To locate the strain along [010] under uniaxial stress at which TaMo5N6 (C2/m) attains a volume per atom of 10.030 Å³ within 0.010 Å³, we performed PET-MAD-S 1.6 calculations in UPET at several settings. Runs are available at -2.4, -1.2, 0, +1.2 and +2.4 % and at no other setting.

We begin at −1.2 %, where the calculation yields 10.084 Å³. As the current result is too high and stretching a crystal usually gives it more volume, the search continues on the side this indicates, with −2.4 %. That run gives 10.026 Å³. The result therefore agrees with the target of 10.030 Å³ within the tolerance, and no further runs are needed.